The question is which of 8 films that contain oxygen has an ionisation energy of 4.40 eV, within 0.06 eV. We calculate the ionisation energy with SCAN+rVV10 in VASP 6.6.1, one candidate at a time. We took the structures as relaxed with HSE06 and then ran the calculations on them.

The table below lists the band gap for every candidate, taken from earlier calculations.

```
candidate         crystal structure    film  band gap (eV)
Ca2PtO4(100)                   Pbam  14.3 Å          0.645
Bi2SeO6(110)                   Ccce   5.3 Å          3.385
LaBiO4(001)                    C2/c  10.3 Å          1.217
TaGaO4(001)                    P2/c   5.0 Å          3.359
ZnGeO3(001)                    Pnma  10.0 Å          1.888
CaSnO3(11-20)                   R-3  11.0 Å          2.847
Sr2ScBiO6(11-20)                R-3  11.6 Å          1.776
GeO2(101)                  P4_12_12   8.2 Å          3.912
```

Earlier results for films that contain oxygen show that those with a larger band gap mostly have a higher ionisation energy. That gives us a way to choose the next candidate.

The first candidate is CaSnO3(11-20), which gives 6.56 eV.

The value is above the target, so we move to Ca2PtO4(100), with its smaller band gap of 0.645 eV. It gives 4.43 eV.

So the answer is Ca2PtO4(100), with 4.43 eV. It took two runs to get there.